Target volume per atom for BaSrW2O8 (I-4): search over the biaxial strain in the (001) plane

Calculations with PBEsol in VASP are used to find at which biaxial strain in the (001) plane the volume per atom of BaSrW2O8 (I-4) comes to 15.601 Å³, within 0.020 Å³. The choice of setting is limited to 0, +0.75, +1.5 and +2.25 %.

The first run, at +1.5 %, gives 15.850 Å³. So far the value is too high. We know that stretching a crystal usually gives it more volume. The search therefore moves to 0 % and obtains 15.607 Å³. This value is within the tolerance of the target. The search took two runs in total.